# Finding the strain along [100] under uniaxial stress that gives CoAuSn8 (C222) a chosen mean nearest-neighbour distance

In this example we want to find the strain along [100] under uniaxial stress at which the mean nearest-neighbour distance of CoAuSn8 (C222) comes to 2.6774 Å, within 0.0004 Å. We answer this with calculations using PBEsol in VASP 6.6.1. Only -3, -2, -1 and 0 % are available as settings for the runs, and any answer must be chosen from among them.

To get started, we calculate at 0 % and obtain 2.6857 Å.

Since the result so far is too high and since stretching a crystal usually moves its atoms apart, the sensible next step is -2 %. Running it gives 2.6795 Å.

Using a straight line through the last two points, we estimate that the target lies at about -2.7 %. The run at -3 %, the nearest available setting, yields 2.6771 Å.

The result lies within the tolerance, which means the search is finished. Reaching 2.6774 Å took three runs.